Which of 12 crystals of two elements comes to a volume per atom of 17.10 Å³, give or take 0.80 Å³? To find out, PBE calculations in the unnamed code are run for one candidate at a time. What is known beforehand is the mean atomic mass of each candidate, as given below.

```
candidate,structure,mean atomic mass (u)
Rb3W,Cu3Au type,110.1
Ti4W,R-3m,75.1
Al8H,P3m1,24.1
HfBr,rock salt,129.2
CdSe,wurtzite,95.7
AlCu6,P6_3/m,58.3
Cu3S,Cu3Au type,55.7
SiS3,Fm-3m,31.1
CsV2,Pn-3m,78.3
MgB5,P6/mmm,13.1
Sn3Se,Fm-3m,108.8
W2Mo,Ccce,154.5
```

Earlier results for crystals of two elements point to a tendency for the volume per atom to be larger when the mean atomic mass is higher, and the search makes use of this.

The calculation for Sn3Se, the first candidate, yields a volume per atom of 25.90 Å³. The value is too high, which points to a lower mean atomic mass. The next choice, CsV2 at 78.3 u, yields 31.36 Å³. The rule of thumb fails for CsV2, whose result lies further from the target than before. Evidently the mean atomic mass is not the only factor, and the search proceeds. As the result is too high, the search moves to a lower mean atomic mass and takes Al8H (24.1 u), which comes out at 15.30 Å³. Following a straight line through the last two results, the target should lie at a mean atomic mass of about 30.2 u. The nearest candidate still available is SiS3, with 31.1 u, and it gives 15.54 Å³. As the result is too low, the search moves to a higher mean atomic mass and takes Cu3S (55.7 u), which comes out at 12.72 Å³. The result for Cu3S moved away from the target, against the rule of thumb, so the mean atomic mass is clearly not all that counts. The search continues nonetheless. To bring the result up, a crystal with a higher mean atomic mass is needed, and Ti4W, with a mean atomic mass of 75.1 u, gives 16.86 Å³. This result lies within the tolerance, and the crystal is the one sought.